# Finding the strain along [11-20] under uniaxial stress that sets the uniaxial stress of GaAlP2 (P3m1)

We look for the strain along [11-20] under uniaxial stress at which GaAlP2 (P3m1) has a uniaxial stress of −0.879 GPa, within 0.200 GPa. The runs use GFN1-xTB in tblite. The search is limited to -1.5, -0.75, +0.75 and +1.5 %. Runs at other settings are not possible.

Starting at +0.75 % yields 0.742 GPa.

The value so far is too high. Since more stretching needs more tensile stress, the next setting is −0.75 %. It gives −0.773 GPa.

That matches −0.879 GPa within the tolerance, and the search is done.